## ZrO2 (Pca2_1): solving for the strain along [100] under uniaxial stress at a given volume per atom

The task is to find the strain along [100] under uniaxial stress that puts the volume per atom of ZrO2 (Pca2_1) at 11.15 Å³, with a tolerance of 0.01 Å³. We calculate with PBEsol, using ABINIT 10.8.3. The available settings are -2.4, -1.2, 0, +1.2 and +2.4 %. There are no runs at any other setting.

At 0 %, the result is 11.20 Å³.

The value so far is too high. Since stretching a crystal usually gives it more volume, the next setting to try is -2.4 %, on the side that this points to. It gives 11.08 Å³.

Draw a straight line through the last two points: it hits the target near -1.0 %. We take -1.2 %, the closest setting, and get 11.14 Å³.

Inside the tolerance. The search finishes after three runs.